## Screening crystals of space group P3m1 that contain sulfur for a target Young's modulus

I want to find, among 14 crystals of space group P3m1 that contain sulfur, one with a Young's modulus of 103.89 GPa, within 1.00 GPa. I compute the candidates one after another with PBEsol in Quantum ESPRESSO. Known values of the mean nearest-neighbour distance, from earlier calculations, for each candidate:

| candidate | mean nearest-neighbour distance (Å) |
|---|---|
| MgCdSeS | 2.522 |
| Zn2BeS3 | 2.203 |
| Zn2HgS3 | 2.348 |
| MgZnCd2S4 | 2.420 |
| Hg4Se3S | 2.616 |
| Cd3HgSeS3 | 2.545 |
| Hg3TeS2 | 2.584 |
| ScAgS2 | 2.478 |
| Zn3TeSeS | 2.408 |
| Cd6Te3Se2S | 2.666 |
| MgZnSeS | 2.417 |
| Hg6Te3Se2S | 2.684 |
| MgCdHgS3 | 2.490 |
| Zn6Te3Se2S | 2.468 |

Among crystals of space group P3m1 that contain sulfur, a larger mean nearest-neighbour distance has mostly gone with a lower Young's modulus in earlier results. I let this guide my choice.

I begin with Zn6Te3Se2S and obtain a Young's modulus of 66.60 GPa. With the result below the target, I go to a smaller mean nearest-neighbour distance and calculate Zn2BeS3 (2.203 Å). It gives 103.93 GPa. This crystal is the one I was looking for, so the search ends here.